## Screening crystals that contain aluminium by density

Suppose we need a density of 3.2 g/cm³, within 0.1 g/cm³, and have 11 crystals that contain aluminium to choose from. Using RPBE in SIESTA, we calculate the density of one candidate after another. Each candidate's mean atomic mass is already available:

| candidate | mean atomic mass (u) |
|---|---|
| Al2PN (P3m1) | 24.7 |
| AlSb (zinc blende) | 74.4 |
| Al2SbP (R-3m) | 51.7 |
| Sc2AlInO6 (R3) | 32.8 |
| Al2GaSbAs2 (P3m1) | 65.9 |
| AlCu (WC type) | 45.3 |
| VZn4AlO8 (P2/m) | 33.4 |
| AlCuAg2 (P3m1) | 76.6 |
| AlGa3Sb4 (P3m1) | 90.4 |
| Sc3AlN4 (Cmmm) | 27.2 |
| AlBN2 (P3m1) | 16.5 |

Among crystals that contain aluminium, a higher mean atomic mass mostly goes with a higher density, according to earlier results. This helps us choose.

1. The first candidate is Sc3AlN4, with a density of 4.1 g/cm³.
2. To come down, we choose AlBN2, whose mean atomic mass is lower, at 16.5 u. Its result is 3.2 g/cm³.

So this is the crystal we wanted, found after two runs.